Target: a lattice parameter a of 10.1946 Å for Ti2N2O (Cmc2_1), within 0.0400 Å. The share of Ti replaced by Ge is varied in MACE-MPA-0 runs with MACE. Runs are possible only at 0, 25, 50, 75 and 100 %.

First run at 75 %: 9.6430 Å. Too low. One run gives no direction, so the second is at 50 %, giving 9.8399 Å. The linear estimate from the last two runs is about 5 %, so the next run is at 0 %, the nearest setting: 10.1760 Å. That is close enough to the target of 10.1946 Å, and the search stops after three runs.